Finding the pressure that gives CaZnTeSe (R3m) a chosen volume per atom

For CaZnTeSe (R3m), the task is to find the pressure at which the volume per atom equals 23.157 Å³ to within 0.100 Å³. The runs below are PBE calculations done in SIESTA. The runs can only be made at the following settings: 0, 1.5, 3 and 6 GPa.

At 0 GPa, the first run gives a value of 25.528 Å³. We know that pressure lowers the volume per atom. With the current value too high, this points to 3 GPa as the next setting, which gives 24.222 Å³.

The last two runs define a straight line, which crosses the target at about 5.4 GPa. At 6 GPa, the nearest available setting, the result is 23.186 Å³. That is close enough to 23.157 Å³, and no further runs are needed.